Here 15 crystals that contain strontium are screened for a bulk modulus of 23.1 GPa, within 4.0 GPa. The bulk modulus of each candidate is computed separately with PBEsol in the unnamed plane-wave code.

For each candidate, the mean nearest-neighbour distance is available from earlier calculations. The table that follows gives these values.

| candidate | structure | mean nearest-neighbour distance (Å) |
|---|---|---|
| SrCa2F6 | P-3m1 | 2.35 |
| SrCa4La3 | Im-3m | 3.70 |
| Sr2NbBiO6 | Amm2 | 2.02 |
| SrTi2GeO6 | P4/mmm | 2.09 |
| SrBiClO2 | Cmcm | 2.46 |
| SrIrAs | P6_3/mmc | 2.70 |
| SrBi2O6 | P-31m | 2.17 |
| Sr2Ca2BiSbO | I4mm | 2.76 |
| SrPbO2 | P-3m1 | 2.55 |
| Sr2MnPbO6 | P-3m1 | 2.05 |
| SrPtTeO6 | P312 | 2.03 |
| SrZn2O3 | Immm | 2.10 |
| Sr3Fe2O5 | Immm | 2.09 |
| SrCoGe2O6 | C2/c | 1.86 |
| BaSr2CaSb2O | I4mm | 2.79 |

For crystals that contain strontium, earlier results link mean nearest-neighbour distance and bulk modulus. Those with a larger mean nearest-neighbour distance mostly have a lower bulk modulus. This relation guides the choice.

The search starts with SrPtTeO6, which gives 104.1 GPa. The result is above the target. The next candidate, BaSr2CaSb2O, has a larger mean nearest-neighbour distance of 2.79 Å and gives 38.0 GPa. Since the result is too high, SrCa4La3 is chosen next for its larger mean nearest-neighbour distance of 3.70 Å. It yields 22.5 GPa. With this result, the target of 23.1 GPa is met within the tolerance. The crystal sought has thus been found.